This part concerns HfTa3 (Cmmm). Using PBEsol calculations in VASP 6.6.1, I search for the strain along [001] under uniaxial stress at which its volume per atom is 18.648 Å³, give or take 0.020 Å³. I have set up calculations at -3, -1.5, 0, +1.5 and +3 % only. Settings between these values are not possible.

I started at 0 %, which gives 18.466 Å³.

The value so far was too low. Since stretching a crystal usually gives it more volume, I moved to +3 %, on the side this points to, and obtained 18.658 Å³.

With that, the target of 18.648 Å³ is met within the tolerance, after two runs in total.